At what biaxial strain in its plane does HfTeS (single layer) have a film height of 3.11 Å, within 0.01 Å? This is determined by calculation, using MACE-MPA-0 in MACE 0.3.16. Runs are limited to 0, +1.2, +2.4 and +3.6 %, and no intermediate settings are available.

A first calculation at 0 % yields 3.16 Å.

Because the first setting was at the edge of the range and its value was too high, the remaining settings all lie in one direction. +2.4 % follows and returns 3.07 Å.

Drawing a straight line through the two most recent results puts the target near +1.3 %. At +1.2 %, the closest available setting, the result is 3.12 Å.

The value falls within tolerance, which concludes the search after three runs.